This section looks for the biaxial strain in the (001) plane at which the minimum direct gap of Si (diamond) comes to 2.52 eV (to within 0.01 eV). The calculations use PBE in VASP. Runs are possible at -2.4, -1.6, -0.8 and 0 % and at no other settings.

At 0 %, the starting point, the result is 2.56 eV.

With the first setting already at the limit of the range and its result too high, every remaining candidate lies on one side. Next in line is -1.6 %, with a result of 2.47 eV.

The last two points, joined by a straight line, reach the target at about -0.71 %. The closest available setting, -0.8 %, gives 2.51 eV.

That is close enough to the target to count, and the search ends here.